### Selecting from crystals of space group R-3m by maximum zone-centre phonon frequency without LO shift

Among 8 crystals of space group R-3m, the search looks for a maximum zone-centre phonon frequency without LO shift of 240 cm⁻¹, within 10 cm⁻¹. Each candidate receives its own calculation with PET-OMat-S in UPET 0.3.1.

The following table gives the volume per atom of each candidate from earlier calculations.

\begin{tabular}{lr}
\hline
candidate & volume per atom (Å³) \\
\hline
Ti2PN & 12.45 \\
Nb2SiC & 14.40 \\
Hf2C & 16.48 \\
Cd2AsCl & 24.67 \\
KLi6Sc & 27.67 \\
GdInN2 & 14.26 \\
ScOF & 11.17 \\
Sn2PN & 17.93 \\
\hline
\end{tabular}

For crystals of space group R-3m, earlier results link a larger volume per atom to a lower maximum zone-centre phonon frequency without LO shift in most cases. The choice of the next candidate follows this trend.

Starting with Ti2PN, the search obtains 503 cm⁻¹. Too high. A candidate with a larger volume per atom follows, namely Cd2AsCl at 24.67 Å³, and yields 148 cm⁻¹. The result falls short of the target. The search moves to a smaller volume per atom and takes Hf2C (16.48 Å³), which gives 588 cm⁻¹. The result exceeds the target. The search moves to a larger volume per atom and takes Sn2PN (17.93 Å³), which gives 239 cm⁻¹. This crystal is the one the search looks for, so the search stops here.